The task is to find the biaxial strain in the (0001) plane at which GaAlN2 (P3m1) has a birefringence of 0.031, within 0.001. The runs use PBEsol in VASP. Only the following settings are available: 0, +0.8, +1.6 and +2.4 %.

Starting at 0 %, the result is 0.040.

At the outermost setting the value was already too high. The remaining settings therefore all lie on one side, and +1.6 % comes next, giving 0.022.

The straight line through the last two points meets the target near +0.80 %. Next, then, is +0.8 %, with 0.031.

Here the result meets the target of 0.031 within the tolerance, and the search is finished.